## The share of Rb replaced by Ag at which RbCl (rock salt) reaches a target density

We determine the share of Rb replaced by Ag at which RbCl (rock salt) has a density of 4.1 g/cm³. The tolerance is 0.2 g/cm³. Calculations use PBEsol as implemented in Quantum ESPRESSO 7.5. Calculations are available only at 0, 25, 50, 75 and 100 %.

The initial setting is 0 %. It yields 2.9 g/cm³.

At the edge of the available range, the first setting gives a value below the target. The search is thus restricted to one side. Setting 50 % is tried next and yields 4.1 g/cm³. It matches 4.1 g/cm³ within the tolerance. The search ends after two runs.